**Target transverse strain of ZrTa2C3 (I4/mmm): scan over strain along [100] under uniaxial stress**

The task was to find the strain along [100] under uniaxial stress at which the transverse strain of ZrTa2C3 (I4/mmm) reached -0.6 %, within 0.1 %. This was answered with calculations using r2SCAN in VASP. The available settings were -2.4, -1.2, +1.2 and +2.4 %, and no runs were made at other values.

The first run, at -2.4 %, gave 0.6 %. So far the value had been too high. It is established that a crystal that is stretched in one direction usually shrinks across it, so -1.2 % was chosen for the next run, and it gave 0.3 %.

Drawing a straight line through the last two results gave about +2.4 % for the target. The run at +2.4 %, the nearest possible setting, gave -0.6 %. That result was close enough to -0.6 %, so the search stopped after three runs.